Which pressure gives Ga2InAs3 (Imm2) a volume per atom of 24.035 Å³, within 0.030 Å³? We address this with r2SCAN calculations in the unnamed code. Calculations are available only at 0, 0.5, 1, 1.5 and 2 GPa.

We begin with 0 GPa, which gives 24.538 Å³.
The current result is too high. It is known that pressure lowers the volume per atom. This points to 0.5 GPa, which yields 24.357 Å³.
The last two runs define a straight line. This line meets the target at about 1.39 GPa. We use 1.5 GPa, the nearest available setting, and obtain 24.017 Å³.
This agrees with the target within the tolerance, and the search ends.

A complete list of runs, in order of execution, follows.

| pressure (GPa) | volume per atom (Å³) |
|---|---|
| 0 | 24.538 |
| 0.5 | 24.357 |
| 1.5 | 24.017 |